Using VASP 6.6.1 and r2SCAN+D3(BJ) (shifted to the DD-r2SCANH gap), a series of runs was performed on CS2 (Cmce) to locate the pressure at which its onset of strong absorption equals 4.661 eV within 0.060 eV. Only the following settings can be computed: 0, 0.5, 1 and 2 GPa.

The first run, at 0 GPa, gives 5.883 eV. The value from the first run, taken at an end of the range, was too high. Since the search cannot go further in that direction, it proceeds to 0.5 GPa, where the value is 5.431 eV. The last two runs, joined by a straight line, point to approximately 1.35 GPa. At 1 GPa, the closest available setting, the value is 5.130 eV. Fitting a straight line to the two most recent points suggests about 1.78 GPa. The closest setting that can be used is 2 GPa, where the result is 4.702 eV. The tolerance is satisfied with this run, which concludes the search after four runs.